Which of the crystals that contain hydrogen has the wanted effective hole mass

I am looking for a crystal among 12 crystals that contain hydrogen whose effective hole mass is 1.110 mₑ, within 0.080 mₑ. Each candidate is calculated in turn with GLLB-SC in GPAW 26.7.0. These calculations start from structures relaxed earlier with PBEsol.

Earlier calculations provide the minimum direct gap for all candidates, listed here.

| candidate | structure | minimum direct gap (eV) |
|---|---|---|
| LiH2N | I-4 | 6.54 |
| KH | rock salt | 7.64 |
| RbCdH2I3O | Cc | 4.43 |
| CaH2 | Pnma | 6.60 |
| CaAlSiH | P3m1 | 1.81 |
| SrAlSiH | P3m1 | 2.06 |
| Cs2LiGaH4F2 | C2/m | 5.25 |
| Sr3ReH7 | P6_3/mmc | 2.56 |
| SrAlGeH | P3m1 | 2.08 |
| SrH2 | Pnma | 6.89 |
| AgHS | Pmc2_1 | 2.30 |
| Mg3SbH3 | Pm-3m | 3.94 |

Earlier results for crystals that contain hydrogen show that those with a larger minimum direct gap mostly have a larger effective hole mass. This guides the choice of the next candidate.

SrH2 is calculated first and gives 2.728 mₑ.

Too high, so I pick RbCdH2I3O, whose minimum direct gap is smaller at 4.43 eV. Its result is 0.875 mₑ.

A linear estimate from the last two results gives a minimum direct gap of about 4.74 eV. The closest remaining candidate is Cs2LiGaH4F2 (5.25 eV). Its result is 1.367 mₑ.

Summary after three runs: the search found no crystal. With 1.110 mₑ as the target, the search rule and the results in hand place the wanted minimum direct gap between 4.43 eV and 5.25 eV, and no remaining candidate has a value there. The closest result was 0.875 mₑ, for RbCdH2I3O.